Screening crystals of space group C2/m for a target band gap

Which of 10 crystals of space group C2/m has a band gap of 3.1 eV, within 0.1 eV? We calculate the band gap for one candidate at a time with HSE06 in the unnamed code. Each candidate's mean atomic mass is already known. It is listed below.

```
candidate      mean atomic mass (u)
CaC2                           21.4
GeSn2Se4                       89.4
Ba2SrCaLi4Bi4                 105.5
Sc2S3                          37.2
Pb5SeS4                       124.3
HfZn3AlGa2                     77.3
La2SeNF                        78.0
Ba2Cu2O3                       64.2
IrGe                          132.4
Mg5CdS6                        35.5
```

The search relies on a rule for crystals of space group C2/m. From earlier results, those with a higher mean atomic mass mostly show a smaller band gap. Candidate 1 is Ba2SrCaLi4Bi4, with a result of 0.8 eV. This falls short. The next candidate, Sc2S3, has a lower mean atomic mass of 37.2 u. Its result is 2.1 eV. Below the target, so we move to a lower mean atomic mass. CaC2 has 21.4 u and gives 3.6 eV. A linear estimate from the last two results gives a mean atomic mass of about 26.7 u. The closest remaining candidate is Mg5CdS6, at 35.5 u. The result is 3.1 eV. The search is complete. This is the crystal it was looking for.